### Matching a required Young's modulus within a set of crystals that contain aluminium

The objective was a Young's modulus of 44.2 GPa, within 7.0 GPa, from one of 11 crystals that contain aluminium. Candidates were calculated one after another in UPET with PET-OMat-S.

Earlier calculations had given the following values of volume per atom for the candidates.

\begin{tabular}{lr}
\hline
candidate & volume per atom (Å³) \\
\hline
Al8CoCuRu2 (P4/mmm) & 16.4 \\
Nb3AlCuMo3 (Pmm2) & 16.2 \\
HfAlSiC (R3m) & 14.5 \\
Al4Ni2CuAg (P4/mmm) & 13.3 \\
AlIn6Sb2As5 (Cm) & 30.5 \\
YAl3Ga3InN8 (Pm) & 12.6 \\
Al4In2As5P (P3m1) & 20.0 \\
Al5Co2NiIr2 (P2/m) & 12.6 \\
AlRu3 (Immm) & 13.7 \\
Al4In2P5N (Cm) & 20.6 \\
Al2In2Sb3As (Fmm2) & 31.4 \\
\hline
\end{tabular}

The choice was guided by earlier results for crystals that contain aluminium, among which a larger volume per atom mostly went with a lower Young's modulus. The initial candidate, Al4Ni2CuAg, yielded a Young's modulus of 120.2 GPa. The value was above the target. Al4In2As5P followed, with a larger volume per atom of 20.0 Å³, and yielded 44.1 GPa. The result met the target of 44.2 GPa within the tolerance, so this was the crystal being sought.